The objective was a band gap of 1.688 eV (tolerance 0.020 eV) for ZrHfS4 (P2/m), adjusted through the biaxial strain in the (100) plane. Runs were done in ABINIT 10.8.3 with G0W0@PBE. Before these calculations, all structures were relaxed with PBE+D3(BJ). Runs were restricted to -2, -1, 0, +1 and +2 %.

At -1 %, the initial run yielded 1.469 eV. Too low. A further run at +1 % was made to establish the direction and returned 1.626 eV. A straight line through the last two runs reached the target at about +1.8 %. The nearest available setting was +2 %, which gave 1.696 eV. The result met the target of 1.688 eV within the tolerance, so no further runs were made.

The runs described above are listed below in the order in which they were carried out.

| strain (%) | band gap (eV) |
|---|---|
| -1 | 1.469 |
| 1 | 1.626 |
| 2 | 1.696 |